Search among 9 crystals that contain titanium for a formation energy of −0.80 eV/atom, within 0.04 eV/atom. Each formation energy is calculated separately, with rev-vdW-DF2 in VASP 6.6.1.

The table lists the volume per atom of each candidate. The values come from earlier calculations.

```
candidate,volume per atom (Å³)
Ti2WMoSe8 (P-6m2),21.2
Ti3MoSe6S2 (P3m1),20.8
TiSnTe4 (P2/m),29.9
Hf2TiSe3S3 (P3m1),22.4
Ti2SbAsTe5 (P3m1),26.6
Hf2TiS6 (C2/m),20.9
TiReSe4 (P-6m2),21.1
TiSnSe2S2 (Cm),23.0
Hf2TiSe5S (P3m1),23.3
```

Earlier data on crystals that contain titanium help here. Those with a larger volume per atom tend to have a higher formation energy. So the volume per atom points to the next candidate. Hf2TiSe3S3 is calculated first. It gives −1.45 eV/atom. The value falls short. The choice moves to a larger volume per atom: Ti2SbAsTe5, at 26.6 Å³. It gives −0.23 eV/atom. Since the result is too high, the next candidate has a smaller volume per atom. This is TiSnSe2S2, with 23.0 Å³. Its result: −0.80 eV/atom. The tolerance is met, so this is the crystal we wanted.